We have 9 crystals of space group Cm that contain tin and want one with a density of 4.4 g/cm³, give or take 0.2 g/cm³. The density is calculated with PET-OMAD-S, using UPET, for one crystal at a time. We do know one thing in advance: the mean atomic mass of each candidate, listed below.

| candidate | mean atomic mass (u) |
|---|---|
| SnPb4Te2Se3 | 143.96 |
| GeSnSb4S8 | 66.78 |
| Si8GeSn3 | 54.45 |
| MgAl4SnN6 | 27.92 |
| GeSnSb4Te8 | 121.37 |
| Si3GeSn2 | 65.72 |
| W2GeSn3 | 132.74 |
| GeSnSb4Se8 | 93.58 |
| Ge3Sn2Te3Se2 | 99.61 |

Among crystals of space group Cm that contain tin, a higher mean atomic mass has mostly gone with a higher density in earlier results. This tells us where to look first.

We begin with GeSnSb4Se8, which gives 5.8 g/cm³. That is too high, so we turn to a crystal with a lower mean atomic mass: GeSnSb4S8, with 66.78 u. It gives 4.6 g/cm³. This crystal is the one we were looking for, since its result lies within the tolerance of the target.